Target longitudinal speed of sound among crystals that contain sulfur

The aim is to find a crystal among 11 crystals that contain sulfur whose longitudinal speed of sound is 5.1 km/s, accurate to 0.1 km/s. Candidates are run one at a time with Stillinger-Weber in LAMMPS 22 Jul 2025. We already have the mean nearest-neighbour distances of all the candidates from earlier work:

```
candidate   structure  mean nearest-neighbour distance (Å)
Cd4Te2SeS        Amm2                                2.636
Cd8Te6SeS       F-43m                                2.681
Zn2Cd2Se3S       Fmm2                                2.455
Zn3Cd3Se5S       P3m1                                2.478
CdZnS2          I-42d                                2.401
CdHg4Te4S          Cm                                2.693
Cd6TeSe3S2         P2                                2.676
Zn6TeSe4S        P3m1                                2.451
CdHgS2          P-4m2                                2.530
Zn3Hg3Te5S       P3m1                                2.634
Zn2Cd2TeS3       P3m1                                2.464
```

Earlier results for crystals that contain sulfur show that those with a larger mean nearest-neighbour distance mostly have a lower longitudinal speed of sound, which guides the choice. The search begins with Zn3Cd3Se5S, giving 4.4 km/s. Too low, then, so we look for a smaller mean nearest-neighbour distance and pick Zn6TeSe4S (2.451 Å). The result is 4.9 km/s. The result is too low. Choosing a smaller mean nearest-neighbour distance, we take CdZnS2, whose mean nearest-neighbour distance is 2.401 Å, and get 5.1 km/s. This crystal is the one sought, which ends the search after three runs.